### Worked exercise: finding the biaxial strain in the (110) plane that gives Zr2SiGeO8 (I-4m2) a chosen density

The task is to find the biaxial strain in the (110) plane that brings the density of Zr2SiGeO8 (I-4m2) to 4.798 g/cm³, within 0.005 g/cm³. Each run is a calculation with SevenNet-l3i5 in SevenNet. The allowed settings are -1, 0, +1 and +2 %, and no others.

Step 1: run at 0 %. The value is 4.837 g/cm³. Physics helps here: stretching a crystal usually lowers its density. The current value is too high. So we move to +2 %. Its result is 4.764 g/cm³.

A linear estimate from the last two runs gives about +1.1 %. The nearest setting we can use is +1 %. There the value is 4.800 g/cm³. The tolerance is met. The search took three runs.